### Target band gap among crystals that contain scandium

It is to be determined which of 12 crystals that contain scandium reaches a band gap of 2.35 eV, with a tolerance of 0.10 eV. The calculations are run one candidate at a time in VASP, with PBE.

For reference, mean nearest-neighbour distance is listed below for all candidates, taken from calculations made earlier.

| candidate | structure | mean nearest-neighbour distance (Å) |
|---|---|---|
| La3ScO6 | Amm2 | 2.2576 |
| MgSc | CsCl type | 3.1154 |
| ScAl6Cu6 | Immm | 2.5756 |
| Sr2ScTaO6 | Pmm2 | 2.1338 |
| Li4Sc2TaNbS8 | C2/m | 2.5391 |
| Sc2Se2S | P-6m2 | 2.6252 |
| Y2ScAlO6 | P4/mmm | 2.0477 |
| ScZr2TaO8 | I-4 | 2.0183 |
| LiScN2O7 | C2 | 1.4818 |
| ScAlIn2O6 | P4/mmm | 2.0528 |
| ScBiSeO2 | I4mm | 2.3799 |
| Y3Sc2Al2N7 | R3m | 2.2657 |

Earlier results for crystals that contain scandium show that those with a larger mean nearest-neighbour distance mostly have a smaller band gap. This was used to guide the choice of candidates.

The first candidate is Sr2ScTaO6, for which 1.58 eV is obtained. Too low a value is found, so the search moves to a smaller mean nearest-neighbour distance. For ScZr2TaO8, with 2.0183 Å, 3.65 eV is obtained. The linear estimate from the last two results is a mean nearest-neighbour distance of about 2.0908 Å. The remaining candidate nearest to that is ScAlIn2O6, at 2.0528 Å, and it gave 0.00 eV. Since the value is too low, a smaller mean nearest-neighbour distance is looked for. Y2ScAlO6 (2.0477 Å) is chosen and gives 2.39 eV. The target of 2.35 eV is met within the tolerance, so this crystal is the one that was looked for.